Progress report: searching crystals of space group R3 for a given minimum direct gap

The task is to find, among 9 crystals of space group R3, a crystal whose minimum direct gap is 0.664 eV to within 0.100 eV. Each candidate is calculated separately using VASP with PBEsol.

I start from earlier calculations, which give the formation energy for every candidate:

| candidate | formation energy (eV/atom) |
|---|---|
| MgTiBi2S6 | −0.840 |
| WSi3Pb3O12 | −2.207 |
| Mg2TiSnO6 | −2.613 |
| Al4GaIn3O12 | −2.394 |
| KLiTa2Se6 | −0.728 |
| Na2ZrMoO6 | −2.476 |
| CsCdN3O6 | −0.764 |
| Fe3RuC4 | 0.492 |
| Al2Ga3InP6 | −0.411 |

I used a trend from earlier results for crystals of space group R3. Those with a higher formation energy mostly have a smaller minimum direct gap. The first candidate is Mg2TiSnO6, with a minimum direct gap of 3.183 eV. The value is above the target. I therefore chose Al2Ga3InP6, with its higher formation energy of −0.411 eV/atom, and got 1.290 eV. From a linear estimate over the last two runs, the formation energy should be about 0.317 eV/atom. The closest remaining candidate is Fe3RuC4 at 0.492 eV/atom, which gives 0.457 eV. None of my three runs produced the crystal I was after. The results and the search rule place its formation energy between −0.411 eV/atom and 0.492 eV/atom, and no untried candidate on my list has a value there. The closest was Fe3RuC4, with 0.457 eV.